We seek the strain along the line at right angles to a shortest lattice vector under uniaxial stress for which the calculated minimum direct gap of W2Se3S (single layer) equals 1.55 eV within 0.01 eV. All runs use PBEsol in PySCF 2.15.1. The structures used here come from an earlier relaxation with r2SCAN. Calculations are available only at the following settings: 0, +1, +2 and +3 %.

We begin at 0 %, which yields 1.61 eV.

An extreme setting was used first, and the value it produced is above the target. Because no setting lies further out, the search proceeds inward to +2 %, which gives 1.50 eV.

A straight line through the last two runs reaches the target at about +1.1 %. The nearest available setting is +1 %, which gives 1.55 eV.

This meets the target of 1.55 eV within the tolerance. The search is complete.